**Search over pressure for a chosen lattice parameter c of SrSnPb2 (P4/mmm)**

Target: a lattice parameter c of 4.9387 Å for SrSnPb2 (P4/mmm), within 0.0040 Å. Calculations with PBE+D3(BJ) in CP2K search over pressure. Available settings for runs: 0, 0.5, 1 and 1.5 GPa, and none in between.

Run one: 0 GPa, with 4.9849 Å.

Because pressure usually shortens the lattice parameters, a value that is too high points to 1 GPa. That setting gives 4.9367 Å.

The result lies within tolerance, and the search is complete after two runs.

By interpolation, about 0.959 GPa would give exactly 4.9387 Å.